Screening minimum optical phonon frequencies of crystals of three elements

Which of 11 crystals of three elements has a minimum optical phonon frequency of 26.12 cm⁻¹, within 3.00 cm⁻¹? Candidates are calculated one at a time with GFN1-xTB in tblite.

From earlier runs, the volume per atom of each candidate is as follows.

```
candidate  structure  volume per atom (Å³)
B4BiP3          Amm2                13.807
Ti4MoN3     P6_3/mmc                11.539
In6AsP5         Pmm2                26.831
Ga4As3P         Pmm2                23.628
Al8AsP7           Cm                21.447
Al5As2P3        Imm2                21.469
ZnPb4Se5      I4/mmm                25.534
Si3Ge5Sn2        R3m                25.125
Al3Ga4As7         Cm                22.978
B3P2N           Imm2                 9.739
GeSnC12          R3m                 7.495
```

Among crystals of three elements, a larger volume per atom has mostly gone with a lower minimum optical phonon frequency in earlier results, so the choice is made with that in mind. First candidate: ZnPb4Se5, with a minimum optical phonon frequency of 22.22 cm⁻¹. With the value too low, Si3Ge5Sn2 comes next for its smaller volume per atom of 25.125 Å³, and it gives 27.72 cm⁻¹. That matches the target within tolerance, and the search ends with this crystal.